Matching a set band gap within crystals that contain indium

One candidate at a time, the band gap of 11 crystals that contain indium is calculated with MS2 in VASP until one comes to 1.3 eV, within 0.1 eV. Previously calculated volume per atom for each candidate:

| candidate | structure | volume per atom (Å³) |
|---|---|---|
| In7BAs8 | Pmm2 | 26.217 |
| AlInAsN | R3m | 17.152 |
| GaInN2 | R3m | 13.405 |
| LiIn2Ru | Heusler | 16.600 |
| InSb | zinc blende | 34.704 |
| ScInN2 | P4/mmm | 12.080 |
| InAlSb2 | R3m | 31.864 |
| Sc2AlInO6 | R3 | 11.086 |
| In2AsP | R3m | 26.985 |
| Sc2InN3 | P-3m1 | 11.838 |
| In3Pt2 | P-3m1 | 19.753 |

Earlier results for crystals that contain indium show that those with a larger volume per atom mostly have a smaller band gap. This guides the choice.

Starting with GaInN2 gives a band gap of 0.2 eV. Too low. The next choice is Sc2AlInO6, whose volume per atom is smaller at 11.086 Å³. It yields 4.2 eV. The straight line through the last two results reaches the target at a volume per atom of about 12.767 Å³, and ScInN2 (12.080 Å³) is closest among those left. It gives 0.6 eV. To bring the value up, Sc2InN3 is taken next, with a smaller volume per atom of 11.838 Å³. It gives 1.3 eV. This crystal meets the criterion, so no further candidates are checked.